The question is which of 11 crystals that contain ruthenium has a density of states near the Fermi level of 1.40 states/eV per atom, within 0.04 states/eV per atom. The density of states near the Fermi level is calculated for one candidate at a time with vdW-DF-cx in SIESTA. These calculations start from structures relaxed earlier with PBE.

The mean atomic mass of each candidate is already known and is listed below.

| candidate | structure | mean atomic mass (u) |
|---|---|---|
| IrRu2 | C2/m | 131.45 |
| NiRu2 | CdI2 type | 86.94 |
| Ru2AsP | Pmc2_1 | 77.01 |
| CoRu2 | CdI2 type | 87.02 |
| TaRu3C4 | Cmmm | 66.53 |
| SrRuO3 | Imma | 47.34 |
| Al2NiRu | P4/mmm | 53.43 |
| La2VRuO6 | P4/mmm | 52.58 |
| K2RuMoO6 | P4/mmm | 37.12 |
| Co2NiRu3 | P-3m1 | 79.96 |
| SrRuO3 | cubic perovskite | 47.34 |

For crystals that contain ruthenium, those whose mean atomic mass is higher have mostly had a density of states near the Fermi level that is higher as well, according to earlier results. That guides which candidate comes next.

Starting with Ru2AsP, the density of states near the Fermi level is 0.54 states/eV per atom. The result is below the target. I turn to a crystal with a higher mean atomic mass, CoRu2 (87.02 u), which gives 1.46 states/eV per atom. A linear estimate from the last two results gives a mean atomic mass of about 86.37 u. The closest remaining candidate is NiRu2 (86.94 u). Its result is 1.43 states/eV per atom. So this is the crystal that fits the target of 1.40 states/eV per atom. The search ends after three runs.